# Candidates among crystals of space group Cmc2_1 for a specified band gap

This brief looks among 12 crystals of space group Cmc2_1 for one with a band gap of 1.50 eV, with a tolerance of 0.20 eV. Runs use HSE06 in VASP, one candidate at a time.

For guidance, here is the mean atomic mass of each candidate, known beforehand.

```
candidate   mean atomic mass (u)
BaMgF4                     39.60
K2S3                       34.88
Ag2SiSe3                   80.12
Ga4SbAs3                   78.18
HC2N3                      11.18
Ag2SnTe2Se                111.44
Si3GeC2                    30.15
CdHg2Se3                  125.08
Cu2SiS3                    41.89
Mg2PN3                     20.27
CdHg2Se2S                 117.27
Zn3TeS2                    64.64
```

For crystals of space group Cmc2_1, earlier results show mean atomic mass and band gap mostly moving in opposite directions: a higher mean atomic mass usually means a smaller band gap. I pick candidates accordingly.

I start with Ag2SnTe2Se, which gives 0.63 eV. Below the target, so the next candidate should have a lower mean atomic mass. Ag2SiSe3, at 80.12 u, gives 1.59 eV. This crystal fits the requirement. Search complete.